Finding the biaxial strain in the (0001) plane that gives CuSbPCl (P3m1) a chosen minimum direct gap

We want to find the biaxial strain in the (0001) plane at which CuSbPCl (P3m1) has a minimum direct gap of 0.79 eV, give or take 0.01 eV. To do so, we run calculations with PBE+D3(BJ) in VASP 6.6.1. Only the following settings can be computed: -2.25, -1.5, -0.75 and 0 %.

At 0 %, the starting point, the result is 0.81 eV. The first run already used a setting at one end of the available range, and its result came out too high. That leaves only settings on one side to try, so the next run uses -1.5 %. It gives 0.75 eV. A linear estimate from the last two runs puts the target near -0.50 %. The nearest setting we can use is -0.75 %, and it yields 0.79 eV. That result lies within the tolerance, and the search ends here, after three runs.